At which share of Cu replaced by Ag does the density of states near the Fermi level of ScHfCu2 (P4/mmm) reach 1.02 states/eV per atom, within 0.01 states/eV per atom? rev-vdW-DF2 calculations in CP2K answer this. Only 0, 25, 75 and 100 % are available as settings for the runs.

The search begins at 75 %, which gives 1.07 states/eV per atom.

The result lies above the target. To find the direction, we run at 25 %, which yields 1.02 states/eV per atom. We accept this result, since it falls within the tolerance around the target 1.02 states/eV per atom. The search ends after two runs.